To find out which strain along [100] under uniaxial stress brought the uniaxial stress of AgMo (Cmmm) to 0.6 GPa (within 0.1 GPa), I did a series of calculations in SIESTA 5.4.2 with AM05. Runs were possible at -3, -1.5, +1.5 and +3 % and at no other settings.

I started at -3 %, which gave -1.6 GPa.

Since more stretching needs more tensile stress and the current value was too low, the next run went to +1.5 %. That run gave 0.6 GPa.

The result was within the tolerance, which ended the search after two runs.